### Selecting from crystals of space group Cmcm that contain tellurium by density

Of 8 crystals of space group Cmcm that contain tellurium, the aim was to identify one with a density of 6.15 g/cm³, to within 0.10 g/cm³. The density was obtained with PBE in VASP, candidate by candidate.

The search made use of the mean atomic mass, known for every candidate, as listed in the following table.

| candidate | mean atomic mass (u) |
|---|---|
| BTe | 69.2 |
| P2Te | 63.2 |
| BaTe | 132.5 |
| BiTe3 | 147.9 |
| Ga2TeS5 | 53.4 |
| Pb3Te2Se | 159.3 |
| CdTe | 120.0 |
| PbTe | 167.4 |

Previous results for crystals of space group Cmcm that contain tellurium indicated that the mean atomic mass and the density mostly rose together, with a higher mean atomic mass usually meaning a higher density. This informed the selection.

Starting with Ga2TeS5, the density was found to be 3.73 g/cm³. As the result lay below the target, BaTe was taken next for its higher mean atomic mass of 132.5 u, and it gave 5.24 g/cm³. This was too low, so a crystal with a higher mean atomic mass was tried next: PbTe, with a mean atomic mass of 167.4 u. It gave 7.76 g/cm³. A linear estimate from the last two results put the target near a mean atomic mass of 145.1 u. The closest remaining candidate was BiTe3 (147.9 u), which gave 7.20 g/cm³. The closest value obtained was 5.24 g/cm³, for BaTe. The results up to that point, read together with the rule used to choose candidates, indicated that the wanted crystal would have a mean atomic mass between 132.5 u and 147.9 u. Because no remaining candidate had a mean atomic mass within that range, the search was concluded after four runs without a match.